# The maximum atomic spin moment of films that contain iron: a search for a target value

We search among 8 films that contain iron for one whose maximum atomic spin moment equals 3.1 μB to within 0.1 μB. Each candidate is calculated in turn, using LDA in VASP. The structures used here were not relaxed with the same method but had been relaxed beforehand with PBEsol.

The table below lists, for each candidate, the density of states near the Fermi level obtained in earlier calculations.

| candidate | crystal structure | film | DOS within 0.2 eV of the Fermi level (states/eV per atom) |
|---|---|---|---|
| MnFeNi2(100) | I-4m2 | 3.5 Å | 1.4 |
| FeB(001) | Pnma | 4.0 Å | 0.6 |
| Fe2CoNi(110) | P4/mmm | 8.1 Å | 1.0 |
| V2MnFe(110) | P4/mmm | 8.0 Å | 1.0 |
| Fe2PdPt(110) | Pmmm | 4.3 Å | 1.0 |
| FeRh(110) | CsCl type | 8.4 Å | 1.1 |
| Fe3Si(110) | Fm-3m | 5.9 Å | 1.0 |
| GaFe3(110) | Fm-3m | 8.0 Å | 1.0 |

Among films that contain iron, a higher density of states near the Fermi level has mostly gone together with a larger maximum atomic spin moment in earlier results, and the search uses this to decide which candidate to try. Our first calculation is for Fe3Si(110), and it returns a maximum atomic spin moment of 2.5 μB. Being below the target, the result points toward a higher density of states near the Fermi level, so we calculate FeRh(110) (1.1 states/eV per atom) and find 3.1 μB. Because this result meets the target of 3.1 μB within the tolerance, this crystal is the one the search was after.